Screening crystals of space group I-4m2 that contain nitrogen for a target elastic constant C13

The question addressed here is which of 12 crystals of space group I-4m2 that contain nitrogen has an elastic constant C13 of 98.9 GPa, within 2.0 GPa. The elastic constant C13 is calculated with PET-OMat-S in UPET 0.3.1, one candidate at a time. The table below gives, for each candidate, the formation energy from earlier calculations.

```json
[
  {"candidate": "AlGa2As2N", "formation energy (eV/atom)": -0.20},
  {"candidate": "Al2InSb2N", "formation energy (eV/atom)": -0.05},
  {"candidate": "Hf4CN2", "formation energy (eV/atom)": -1.37},
  {"candidate": "Sc5Al2InN8", "formation energy (eV/atom)": -1.34},
  {"candidate": "AlGa2PN2", "formation energy (eV/atom)": -0.58},
  {"candidate": "Al3PN2", "formation energy (eV/atom)": -0.94},
  {"candidate": "Ti2Mo2CN", "formation energy (eV/atom)": -0.62},
  {"candidate": "Mg2BiSbN4", "formation energy (eV/atom)": 0.06},
  {"candidate": "Ti2Ru2CN", "formation energy (eV/atom)": -0.38},
  {"candidate": "Al2GaAsN2", "formation energy (eV/atom)": -0.54},
  {"candidate": "AlGa2P2N", "formation energy (eV/atom)": -0.34},
  {"candidate": "Ga2InSbN2", "formation energy (eV/atom)": 0.09}
]
```

In earlier results for crystals of space group I-4m2 that contain nitrogen, the formation energy and the elastic constant C13 mostly move in opposite directions: a higher formation energy goes with a lower elastic constant C13. This is used to select candidates. Starting with AlGa2As2N, the calculation gives an elastic constant C13 of 58.6 GPa. This is too low, so a crystal with a lower formation energy is taken next: Al3PN2, whose formation energy is -0.94 eV/atom. It gives 115.4 GPa. A straight line through the last two results puts the target at a formation energy of about -0.73 eV/atom. Of those left, Ti2Mo2CN comes nearest (-0.62 eV/atom), and it gives 123.2 GPa. For Ti2Mo2CN, the result deviates further from the target, which the rule of thumb does not predict. Factors other than the formation energy evidently contribute, and the search continues. As the value exceeds the target, the next candidate is chosen with a higher formation energy. This is AlGa2P2N (-0.34 eV/atom), which yields 67.7 GPa. A straight line through the last two results puts the target at a formation energy of about -0.50 eV/atom. Of the remaining candidates, Al2GaAsN2 comes nearest (-0.54 eV/atom), and it gives 91.5 GPa. A straight line through the last two results puts the target at a formation energy of about -0.60 eV/atom. AlGa2PN2 comes nearest among those left, at -0.58 eV/atom. It gives 98.4 GPa. The search is complete, since this crystal meets the target, 98.9 GPa.